# Selection of crystals of three elements by band gap

The question considered here is which of 13 crystals of three elements has a band gap of 4.35 eV, within 0.07 eV. The band gap is calculated for one candidate at a time with PBE in VASP.

Known in advance for all candidates is the mean atomic mass, as listed here:

| candidate | mean atomic mass (u) |
|---|---|
| SrCd2P2 (P-3m1) | 74.88 |
| K2LiAs (Cmcm) | 40.01 |
| Co3Ni3Pd2 (Pm) | 70.71 |
| Hg3TeSe2 (Imm2) | 147.89 |
| CaRu2P2 (I4/mmm) | 60.83 |
| ScAl3O6 (Cm) | 22.19 |
| Fe4Co3Pd (Cmmm) | 63.32 |
| LaFeO3 (R-3c) | 48.55 |
| Na3CuCl4 (P-43m) | 34.29 |
| LuTlO2 (R-3m) | 102.84 |
| YCo2Pb2 (I4/mmm) | 124.23 |
| Al5In3N8 (Cm) | 36.96 |
| SiPbB12 (P4/mmm) | 26.07 |

Among crystals of three elements, a higher mean atomic mass has generally gone together with a smaller band gap in earlier results, and the search makes use of this.

Starting with K2LiAs, one obtains a band gap of 0.64 eV.

Since the value is too low, ScAl3O6 is calculated next, its mean atomic mass (22.19 u) being lower. The result is 4.31 eV.

Since this result is within the tolerance, the crystal in question is the one looked for.